Which biaxial strain in the (001) plane gives TiVO4 (P-42_1m) a volume per atom of 10.409 Å³, to within 0.010 Å³? Calculations with PBE in SIESTA 5.4.2 are used to find out. Consider only 0, +0.5, +1 and +1.5 %, since runs at any other setting are not possible here.

A first calculation at 0 % gives 10.336 Å³. With the value too low, the next setting is chosen on the side indicated by the fact that stretching a crystal usually gives it more volume. This is +1 %, and the result is 10.475 Å³. A linear estimate based on the last two runs gives about +0.53 %. At +0.5 %, the nearest available setting, the result is 10.405 Å³. The result is within the tolerance of the target value, so no further run is needed. The search took three runs.

For reference, every run is collected in the following table, in order of execution.

| strain (%) | volume per atom (Å³) |
|---|---|
| 0 | 10.336 |
| 1 | 10.475 |
| 0.5 | 10.405 |